## Finding the biaxial strain in the (001) plane that gives TaAlO4 (Cmc2_1) a target in-plane stress

This search looks for the biaxial strain in the (001) plane at which TaAlO4 (Cmc2_1) reaches an in-plane stress of 4.733 GPa, within 0.500 GPa. I ran the calculations with r2SCAN in the unnamed code. The available settings are limited to -1.5, -0.75, +0.75 and +1.5 %, and I have no runs at any other value.

I started at -1.5 % and obtained -4.722 GPa.

So far the result is too low. It is known that more stretching needs more tensile stress. On that basis I continued with +0.75 %, which gave 2.419 GPa.

The linear estimate from the two latest runs is +1.48 %. Taking the nearest setting, +1.5 %, I obtained 4.822 GPa.

The result lies within the tolerance of the target, so no further runs are needed.